## Biaxial strain in the (111) plane and the volume per atom of TiNi4GeO8 (F-43m)

Calculations with PET-OMat-S in UPET are used to locate the biaxial strain in the (111) plane at which the volume per atom of TiNi4GeO8 (F-43m) equals 10.63 Å³ to within 0.01 Å³. Runs are available only at 0, +0.75, +1.5 and +2.25 %.

We begin at 0 % and obtain 10.46 Å³.

The result so far is too low. Since stretching a crystal usually gives it more volume, the next run uses +0.75 %, which gives 10.54 Å³.

A straight line through the last two runs reaches the target at about +1.59 %. The nearest available setting, +1.5 %, gives 10.63 Å³.

The search is complete after three runs, since this value is within the tolerance.